# Dependence of the lattice parameter c of Al5Ga3Sb4As4 (Cm) on share of Ga replaced by In

Problem: find the share of Ga replaced by In at which the lattice parameter c of Al5Ga3Sb4As4 (Cm) reaches 8.49 Å within 0.01 Å. The lattice parameter c is calculated with PBEsol in the unnamed code. Runs can be performed at 0, 33.3, 66.7 and 100 %, and at no other setting.

Starting at 0 %, the result is 8.45 Å. With 66.7 %, the next run gives 8.60 Å. This setting was chosen because the first run, made at the outermost available setting, gave a value below the target, which leaves settings on one side only.

From the last two runs a linear estimate gives about 18 %, so the next run is at 33.3 %, the nearest setting to it. It returns 8.52 Å. Settings 0 % and 33.3 % are adjacent, and the target 8.49 Å falls between their results. Neither lies within the tolerance. Closest setting: 33.3 %, with 8.52 Å. Estimated setting for the target, by linear interpolation: about 19 %.